Search for a target longitudinal speed of sound among crystals that contain lead

To identify which of 13 crystals that contain lead has a longitudinal speed of sound of 3.73 km/s within 0.07 km/s, we compute the longitudinal speed of sound of individual candidates sequentially with SevenNet-l3i5 in SevenNet 0.13.0.

Previously calculated values of the volume per atom are available for all candidates and are reported in the table that follows.

\begin{tabular}{lrr}
\hline
candidate & structure & volume per atom (Å³) \\
\hline
ZrHfTi2Pb4O12 & I4mm & 14.146 \\
Sr3Cu2PbO6 & P-1 & 15.027 \\
Ti2SnPb3O9 & P4mm & 14.526 \\
PbSbAsO6 & P312 & 14.265 \\
Pb3SeS2 & I4/mmm & 28.103 \\
ZnRePb2O6 & Fm-3m & 13.139 \\
BaTiSnPbO6 & Aem2 & 15.489 \\
PbSe & rock salt & 30.083 \\
Zr3Hf3AlPb & R-3 & 21.519 \\
SnPbBi2O6 & R-3 & 16.946 \\
NbSi2Ge4Pb & Pm & 21.733 \\
Sr3PbO & Pm-3m & 28.453 \\
CdPb2Te3 & P-3m1 & 33.106 \\
\hline
\end{tabular}

Among crystals that contain lead, previous calculations indicate that a larger volume per atom generally accompanies a lower longitudinal speed of sound, and the selection is made accordingly. Calculation of the longitudinal speed of sound of PbSbAsO6, the first candidate, gives 4.96 km/s. This result is too high, so a crystal with a larger volume per atom is chosen next: Pb3SeS2, with a volume per atom of 28.103 Å³. It gives 3.15 km/s. A linear estimate places the target at a volume per atom of about 23.669 Å³. Among the candidates still available, NbSi2Ge4Pb (21.733 Å³) lies nearest and returns 3.68 km/s. With this result, the desired crystal has been found after three runs in total.